# Target longitudinal speed of sound within crystals of three elements

Goal: find which of 9 crystals of three elements has a longitudinal speed of sound of 3.287 km/s, within 0.100 km/s. We calculate the longitudinal speed of sound one candidate at a time with SevenNet-l3i5 in SevenNet 0.13.0.

The table below gives the volume per atom of each candidate, taken from earlier calculations.

| candidate | structure | volume per atom (Å³) |
|---|---|---|
| GaAlAs2 | P-4m2 | 23.8 |
| TiAl3N4 | P-43m | 11.2 |
| PdPtTe4 | P2_1/c | 25.1 |
| LaCr2B6 | Immm | 9.6 |
| TiV3N4 | Pm-3m | 9.0 |
| TaSiC2 | P6_3mc | 12.4 |
| ZrVN2 | P-3m1 | 10.8 |
| VMoC | R3m | 11.9 |
| CaZn3O4 | P-43m | 13.6 |

The choice is guided by earlier results for crystals of three elements, where a larger volume per atom mostly came with a lower longitudinal speed of sound.

1. Starting with TiV3N4: 7.670 km/s.
2. Since the value exceeds the target, the next candidate is GaAlAs2, whose volume per atom is larger at 23.8 Å³. Its result is 4.870 km/s.
3. The last result is above the target, so the search moves to a larger volume per atom. PdPtTe4, with 25.1 Å³, gives 3.344 km/s.

This one fits 3.287 km/s within the tolerance, so the search ends here after three runs.